This section determines the share of Ga replaced by Al for which Ga4AsP3 (Amm2) attains a lattice parameter c of 11.006 Å, to within 0.003 Å, using PBEsol calculations in VASP. For this question, the available settings are 0, 25, 50, 75 and 100 %. Runs at any setting in between cannot be made.

The first calculation, at 100 %, gives 11.042 Å.

The search began at one of the two extreme settings, and the value obtained there was too high. This leaves only the settings on a single side as options, and 75 % was run next. It gave 11.026 Å.

Drawing a straight line through the last two runs places the target near 44 %. The closest setting that can be used is 50 %, and there the result is 11.008 Å.

This is within the tolerance, and the search ends here after three runs.